The question here is which biaxial strain in the (001) plane brings the minimum direct gap of Cu8SeSO2 (F-43m) to 0.83 eV within 0.02 eV. It is answered with rev-vdW-DF2 calculations in CP2K. The calculations used crystal structures that had been relaxed beforehand with PBEsol. The choice is limited to -3, -2, -1 and 0 %, because runs were possible only at these settings.

A first run at -2 % results in 0.98 eV.

Too high so far, and with only one run the direction is not known. A second run at -3 % gives 0.84 eV.

The difference from the target is within the tolerance, and the search was complete after two runs.